**Matching a bulk modulus specification within crystals that contain silver**

This memo reports a search among 10 crystals that contain silver for one with a bulk modulus of 93.16 GPa, to within 3.00 GPa. Candidates are calculated one after another with PET-MAD-S 1.6 using UPET 0.3.1.

For each candidate, the formation energy is already known from earlier calculations:

```
candidate,formation energy (eV/atom)
Cu2AgRh (Heusler),0.10
ScAgS2 (I-42d),-1.32
BaAgAs (P6_3/mmc),-0.96
La2MgTlAg4 (P4/mmm),-0.27
TiAl2Ag (P4/mmm),-0.26
InCuAg2 (Pmm2),0.02
CsRbInAgF6 (F-43m),-2.64
NaScAg2P2 (P-62m),-0.65
Rb2AgSbI6 (P4/mmm),-1.02
NaAg3I4 (P-43m),-0.69
```

Within crystals that contain silver, the formation energy and the bulk modulus have tended to rise together: those with a higher formation energy mostly have a higher bulk modulus. This informs the choice.

A first calculation for Rb2AgSbI6 returns 18.04 GPa. Since the result falls short, Cu2AgRh is chosen for its higher formation energy of 0.10 eV/atom. Result: 153.24 GPa. Drawing a straight line through the last two points places the target near a formation energy of -0.40 eV/atom. La2MgTlAg4 (-0.27 eV/atom) is nearest among those left and gives 56.69 GPa. From the last two results, a linear estimate calls for a formation energy of roughly -0.13 eV/atom. Next is TiAl2Ag, with -0.26 eV/atom, returning 89.55 GPa. With the result too low, the search moves to InCuAg2, whose formation energy is 0.02 eV/atom, a higher value. It yields 91.79 GPa. That matches the target of 93.16 GPa, and the search ends after five runs.